### Finding the pressure that gives AlGaIn2S6 (P-6m2) a target density

For AlGaIn2S6 (P-6m2), the density should come to 4.16 g/cm³, within 0.01 g/cm³. Calculations with PBE in VASP determine the pressure needed. Calculations are available only at the following settings: 0, 1, 2 and 3 GPa.

Starting at 0 GPa, the run gives 4.02 g/cm³. The value so far is too low. Since pressure raises the density, the next run moves to 2 GPa, which gives 4.12 g/cm³. Drawing a straight line through the last two results puts the target near 2.8 GPa. At the nearest setting, 3 GPa, the result is 4.17 g/cm³. This lies within the tolerance of the target, so the search ends after three runs.